Calculations with revTPSS in VASP 6.6.1 were made for one candidate after another, to find among 8 crystals that contain germanium one with a minimum direct gap of 1.3 eV within 0.1 eV. Before these calculations, all structures had been relaxed using HSE06.

The known values of mean atomic mass for the candidates were:

| candidate | mean atomic mass (u) |
|---|---|
| ZrTi2GeO8 (Cmmm) | 32.3 |
| ZnGeS3 (R-3) | 46.8 |
| Ag2GeS3 (Cmc2_1) | 64.1 |
| CdGeP2 (I-42d) | 61.7 |
| MgGeO3 (R-3) | 29.0 |
| ZnGeO3 (R-3) | 37.2 |
| MgGeS3 (R-3) | 38.6 |
| GeN2 (Pa-3) | 33.5 |

In earlier results for crystals that contain germanium, those with a higher mean atomic mass had mostly shown a smaller minimum direct gap. The candidates were selected on this basis.

1. The search started with Ag2GeS3, for which the result was 0.9 eV.
2. The value lay below the target. CdGeP2, with a lower mean atomic mass of 61.7 u, was calculated next and gave 1.0 eV.
3. This was too low, so a crystal with a lower mean atomic mass came next: ZnGeS3, with 46.8 u. It gave 1.3 eV.

This crystal met the tolerance, and the search stopped after three runs.